## The share of Se replaced by S at which GaAgHg2Se4 (I-42m) reaches the wanted band gap

In this part we want to find the share of Se replaced by S at which the band gap of GaAgHg2Se4 (I-42m) reaches 1.83 eV, within 0.04 eV. To answer this we ran calculations with PBE0-1/3 in VASP 6.6.1. We did not relax the structures in this step. They had already been relaxed with r2SCAN. The runs were limited to 0, 25, 50, 75 and 100 %, so no other settings were available to us.

We started at 75 % and got 2.22 eV. The value is above the target, but from a single run we do not know in which direction to move. A second run at 25 % gives 1.85 eV. That is within the tolerance, so the search stops here.